Finding a target mean nearest-neighbour distance among crystals of four elements

The question is which of these 13 crystals of four elements has a mean nearest-neighbour distance of 2.186 Å, within 0.040 Å. The mean nearest-neighbour distance is calculated with PBE in the unnamed plane-wave code, one candidate at a time.

Here is the mean atomic mass for all candidates, which was known beforehand.

| candidate | structure | mean atomic mass (u) |
|---|---|---|
| Ba3ZrRu2O9 | P-3m1 | 57 |
| Ba2ZrTiO6 | P4mm | 51 |
| NaNbH3O | P-1 | 22 |
| LaMnBiAs | I4/mmm | 119 |
| Ba4NbSbS8 | C2/m | 73 |
| NaLuAg8Sb4 | C2/m | 111 |
| Cr4AlCuS8 | F-43m | 40 |
| ZrTaIr2Si2 | Pmn2_1 | 119 |
| InBPN | P3m1 | 43 |
| Ni4Pt2Si5Ge | Pm | 70 |
| CdHgTeS | R3m | 118 |
| NaLaZr2O6 | Cm | 44 |
| Fe3NiSb3As5 | Pm | 81 |

In earlier results for crystals of four elements, the mean atomic mass and the mean nearest-neighbour distance mostly rise together. A higher mean atomic mass therefore points to a larger mean nearest-neighbour distance, and that guides the choice.

I started with NaNbH3O and got a mean nearest-neighbour distance of 1.962 Å. The last result lies below the target. Going to a higher mean atomic mass, the choice is NaLaZr2O6 with 44 u, giving 2.136 Å. The straight line through the two most recent results crosses the target at a mean atomic mass of about 50 u. Ba2ZrTiO6, at 51 u, is the closest candidate left and gives 2.189 Å. That is within the tolerance, so this crystal is the one being looked for.